Finding the strain along [1-100] under uniaxial stress that gives MoN (WC type) a chosen uniaxial stress

At which strain along [1-100] under uniaxial stress does the uniaxial stress of MoN (WC type) reach 10.567 GPa, within 1.000 GPa? Calculations with LDA in CP2K 2026.2 answer this. Runs can be made at -2, -1, +1 and +2 % only.

A first calculation at -2 % yields -12.091 GPa. So far the value was too low. The search moved to +1 % because more stretching needs more tensile stress. This run gave 5.567 GPa. The last two runs define a straight line. It meets the target at about +1.8 %. The next run is at +2 %, the nearest setting. The result is 10.918 GPa. This is close enough to the target. The search took three runs in all.

Each run described above is listed below. The rows follow the order of the runs.

| strain (%) | uniaxial stress (GPa) |
|---|---|
| -2 | -12.091 |
| 1 | 5.567 |
| 2 | 10.918 |